# Control of electron affinity in KF (rock salt) by thickness of a film with (001) faces

At what thickness of a film with (001) faces does the electron affinity of KF (rock salt) reach 0.818 eV, within 0.005 eV? Calculations with PBE in VASP 6.6.1 are used to answer this. Calculations are available only at 5.4, 8.1, 10.8 and 13.5 Å.

The search begins at 5.4 Å, with a result of 0.902 eV. Settings on only one side remain after the first run, at an extreme setting, returned a value that is too high. Running 8.1 Å next gives 0.858 eV.

This step was in the right direction but too short. Continuing to 13.5 Å gives 0.804 eV. Since the results at 8.1 Å and 13.5 Å bracket the target, a run at 10.8 Å follows. It gives 0.820 eV. This run is within the tolerance, and the search concludes after four runs.

The following table collects every run described above, ordered as they were carried out.

```
thickness (Å)  electron affinity (eV)
5.4                             0.902
8.1                             0.858
13.5                            0.804
10.8                            0.820
```